CdTe (wurtzite): thickness of a film with (10-10) faces for a specified band gap

At which thickness of a film with (10-10) faces does CdTe (wurtzite) have a band gap of 2.2 eV, within 0.1 eV? This is determined with r2SCAN calculations in VASP. Calculations can be set up at 4, 7.9, 11.9 and 15.8 Å and at no other settings.

Run 1 is at 7.9 Å: 1.8 eV. The result falls short of the target. A second run at 11.9 Å, to find the direction, gives 1.7 eV. The step moved away from the target, so 4 Å is tried instead: 2.1 eV. The target is met within the tolerance, which ends the search.